For SrS (rock salt), the share of Sr replaced by Ba is to be found at which the band gap comes to 2.309 eV ± 0.010 eV. Each setting is calculated with LDA in FLEUR. Before these calculations, the crystal structures had been relaxed with PBE. The possible settings for a run are limited to 0, 25, 75 and 100 %, so the answer has to be found among these values.

Run 1 is made at 25 %. It gives 2.169 eV. Since the result is too low and the direction of change is not yet known, a second setting, 75 %, is tested. It gives 2.096 eV. Since the step led away from the target, the direction is reversed and 0 % is tried. It yields 2.308 eV. That is within the tolerance, and no further run is needed.

The table below lists all runs described above, in the order in which they were carried out.

<table>
<tr><th>share replaced (%)</th><th>band gap (eV)</th></tr>
<tr><td>25</td><td>2.169</td></tr>
<tr><td>75</td><td>2.096</td></tr>
<tr><td>0</td><td>2.308</td></tr>
</table>